## Si3Ge2 (Cm): adjusting the share of Ge replaced by C to reach a set formation energy

Problem: at which share of Ge replaced by C does the formation energy of Si3Ge2 (Cm) reach 0.0001 eV/atom, within 0.0200 eV/atom? We answer this with PBEsol calculations in GPAW. Calculations are available only at the following settings: 0, 25, 50, 75 and 100 %.

A first calculation at 75 % returns 0.2757 eV/atom. The value is too high, but one result does not show the direction. A second run at 50 % gives 0.2220 eV/atom. That step went the right way but not far enough, so the next run is at 25 %, further on. It gives 0.1685 eV/atom. Moving further in the same direction, to 0 %, we obtain 0.0128 eV/atom. With this result inside the tolerance, the search ends after four runs.